Control of minimum direct gap in ZrO2 (P4_2/nmc) by biaxial strain in the (001) plane

At what biaxial strain in the (001) plane does the minimum direct gap of ZrO2 (P4_2/nmc) reach 4.24 eV, within 0.03 eV? Calculations with PBE in VASP 6.6.1 are used to answer this. The available settings are limited to -1.5, 0, +1.5 and +3 %.

At 0 %, the first run yields 4.11 eV.

The value is below the target. Since a single run gives no direction, a second run follows at +1.5 %, with 3.86 eV.

This step was in the wrong direction. Going to -1.5 %, on the opposite side, gives 4.22 eV.

This run is within the tolerance, and the search concludes after three runs.